**Hf (fcc): reaching a set pressure by adjusting volume per atom**

I am looking for the volume per atom at which the pressure of Hf (fcc) comes to -9.2 GPa (within 1.0 GPa), using RPBE in the unnamed plane-wave code. Runs are possible only at 20.457, 21.387, 23.247, 24.177 and 26.036 Å³, so the answer has to come from these settings.

My first calculation was at 23.247 Å³. The result is 0.0 GPa.
The value so far was too high. Since a smaller volume means a higher pressure, I moved to 24.177 Å³, on the side this points to, and obtained -3.6 GPa.
Drawing a straight line through the last two results, I estimate the target at roughly 25.62 Å³. I ran the closest available setting, 26.036 Å³, and got -9.1 GPa.
With that, the target of -9.2 GPa is met within the tolerance, after three runs in total.